# The mean nearest-neighbour distance of crystals that contain vanadium: a targeted search

Among 14 crystals that contain vanadium, a crystal is sought whose mean nearest-neighbour distance equals 2.1853 Å to within 0.0300 Å. Candidates are calculated one after the other with r2SCAN in VASP. Prior to the search, the mean atomic mass of each candidate is known. These values are given below.

| candidate | structure | mean atomic mass (u) |
|---|---|---|
| VWGe4 | Pmc2_1 | 87.6 |
| BiVO4 | Cmmm | 54.0 |
| NbVW2Si5 | Cm | 72.4 |
| VMoN2 | Pmm2 | 43.7 |
| HfVCo2 | P4/mmm | 86.8 |
| VNiSi | half-Heusler | 45.9 |
| ZrVC2 | R-3m | 41.5 |
| V2WO8 | Cmm2 | 37.6 |
| VGaO4 | C2/m | 30.8 |
| VRe | CsCl type | 118.6 |
| V2RuMo | Heusler | 74.7 |
| HfTi2VO8 | Pmm2 | 37.8 |
| HfTi2VSi4Ge4 | C222 | 60.7 |
| Ti2NbVO8 | Cmm2 | 30.6 |

In earlier results for crystals that contain vanadium, the mean atomic mass and the mean nearest-neighbour distance mostly rise together: a higher mean atomic mass goes with a larger mean nearest-neighbour distance. This is used to select candidates.

The first candidate is VWGe4, whose mean nearest-neighbour distance comes out as 2.5701 Å.

As the value exceeds the target, the next candidate is chosen with a lower mean atomic mass. This is HfTi2VSi4Ge4 (60.7 u), which yields 2.5619 Å.

With the value too high, Ti2NbVO8 is chosen next for its lower mean atomic mass of 30.6 u. Its result is 1.9487 Å.

A straight line through the last two results puts the target at a mean atomic mass of about 42.2 u. Of the remaining candidates, ZrVC2 comes nearest (41.5 u), and it gives 2.1816 Å.

This crystal is therefore the one sought, and the search ends.